### On the biaxial strain in the (0001) plane required for a chosen band gap in NaTaN2 (R-3m)

The aim is to find the biaxial strain in the (0001) plane that brings the band gap of NaTaN2 (R-3m) to 2.60 eV with a tolerance of 0.01 eV. Calculations are carried out at the HSE06@PBE level in GPAW 26.7.0. Structural relaxation was carried out beforehand at the PBEsol level. The settings considered here are limited to 0, +1.5, +3 and +4.5 %.

A first run is performed at +3 % and gives 2.53 eV. The value is too low. Since one run alone does not show which way to proceed, a further run is made at 0 %, which yields 2.33 eV.

A linear estimate from the two latest runs gives approximately +4.1 %. Running at the nearest available setting, +4.5 %, yields 2.60 eV. This value meets the target within the tolerance, and no further calculations are required.